Which thickness of a hydrogen-capped film with (11-20) faces gives Si2GeSn (P3m1) the band gap I wanted

I wanted to find the thickness of a hydrogen-capped film with (11-20) faces at which Si2GeSn (P3m1) has a band gap of 1.95 eV, give or take 0.08 eV, and used PBE in GPAW to get there. Runs are only possible at 4.1, 6.2, 8.2 and 10.3 Å, so I'll stick to those.

My first run was at 8.2 Å, which gives 1.40 eV.
That is too low, and one run doesn't tell me which way to go, so I made a second run at 4.1 Å. It gives 2.71 eV.
Because 4.1 Å and 8.2 Å enclose the target, I went to 6.2 Å, which lies between them. The result is 1.98 eV.
That falls inside the tolerance, and the search took three runs in total.